The question was at which biaxial strain in its plane the film height of ScSbTeSe2 (single layer) would come to 6.611 Å, with a tolerance of 0.007 Å. Calculations with LDA in VASP were used to answer it. The available settings were 0, +0.5, +1 and +2 %, and no runs were made at other values.

Starting at +0.5 %, the calculation returned 6.647 Å. This came out too high, but one run alone did not show the direction, so a second run followed at +2 %, giving 6.544 Å.

The last two runs, joined by a straight line, pointed to about +1.02 %. The next run was therefore made at +1 %, the nearest available setting, and gave 6.613 Å. This was close enough to the target, and we stopped the search at that point.